# Finding a crystal with a chosen band gap among crystals of space group I-4m2 that contain sulfur

Out of 12 crystals of space group I-4m2 that contain sulfur, I looked for one with a band gap of 1.76 eV, within 0.08 eV. Each candidate was calculated in turn using r2SCAN in GPAW. The table below lists the formation energy of each candidate, taken from earlier calculations.

| candidate | formation energy (eV/atom) |
|---|---|
| In2GeS4 | -0.490 |
| Ge4TeSeS2 | -0.069 |
| Zn3Se2S | -0.897 |
| Mg3Se2S | -1.530 |
| ZnCd2SeS2 | -0.831 |
| CdPbSeS | -0.644 |
| Zn2CdSeS2 | -0.880 |
| ZrHfS4 | -1.731 |
| Ga2CuSbS2 | -0.448 |
| Pb4TeSeS2 | -0.592 |
| GeBi2Te2S2 | -0.063 |
| GeBi2S4 | -0.255 |

Earlier results for crystals of space group I-4m2 that contain sulfur show that those with a higher formation energy mostly have a smaller band gap, and this was used to guide the choice of candidates. The calculation for In2GeS4, the first candidate, gives 0.00 eV. The value is below the target, so the next candidate has a lower formation energy. This is Mg3Se2S (-1.530 eV/atom), which gives 3.49 eV. The last two results give a linear estimate of about -1.014 eV/atom for the formation energy. Among those left, Zn3Se2S comes nearest at -0.897 eV/atom, and its result is 2.10 eV. Based on a straight line through the last two results, the formation energy needed is about -0.742 eV/atom. The closest remaining candidate is ZnCd2SeS2 (-0.831 eV/atom), giving 1.47 eV. The result falls short of the target, so Zn2CdSeS2 was chosen for its lower formation energy (-0.880 eV/atom). It gives 1.80 eV. This is close enough to 1.76 eV to meet the tolerance, so this crystal is the one that was wanted.